This search determined the pressure at which the lattice parameter a of ThBi2 (P4/nmm) equalled 4.5312 Å within 0.0030 Å, using r2SCAN+SOC in the unnamed code. The runs were restricted to the following settings: 0, 1, 2 and 4 GPa.

A first calculation at 0 GPa yielded 4.5481 Å.

2 GPa was tried next and gave 4.5114 Å. It had been chosen because the value was too high and because pressure usually shortens the lattice parameters.

A linear estimate from the last two runs gave about 0.9 GPa, and the calculation was therefore made at 1 GPa, the nearest setting, yielding 4.5294 Å.

This lay within the tolerance, and no further settings were tried.